Calculations with MACE-MPA-0+D3(BJ), run in MACE 0.3.16, were used to find the biaxial strain in the (001) plane that brings the volume per atom of Sr2HfTiO6 (I4/m) to 13.12 Å³, allowing a deviation of 0.02 Å³. For this question the available runs cover 0, +0.75, +1.5 and +2.25 % only.

The opening run is made at 0 % and comes out at 12.84 Å³. Given that stretching a crystal usually gives it more volume, a result that is too low calls for a move toward +1.5 %. The run there gives 13.11 Å³. With this the result falls inside the tolerance, so no further runs are needed.